This brief searches 9 crystals with the cubic perovskite structure for one whose shear modulus is 27.36 GPa, to within 3.00 GPa. Each candidate is calculated in turn with PBEsol, using VASP 6.6.1.

The formation energy of each candidate is known from earlier calculations and is listed below.

| candidate | formation energy (eV/atom) |
|---|---|
| KPbCl3 | -1.4289 |
| CsCdF3 | -2.4558 |
| KFeF3 | -2.2821 |
| BaCrO3 | -2.4366 |
| KPbBr3 | -1.2831 |
| CaSnO3 | -2.1906 |
| CsZnCl3 | -1.5012 |
| KCdF3 | -2.4039 |
| KPbF3 | -2.4145 |

Earlier results for crystals with the cubic perovskite structure show that those with a higher formation energy mostly have a lower shear modulus. This guides the choice of candidates. First in line is KCdF3, with a calculated value of 22.27 GPa. Since the value is too low, we turn to CsCdF3, with a lower formation energy of -2.4558 eV/atom. The result is 26.52 GPa. This crystal meets the target within the tolerance, which ends the search after two runs.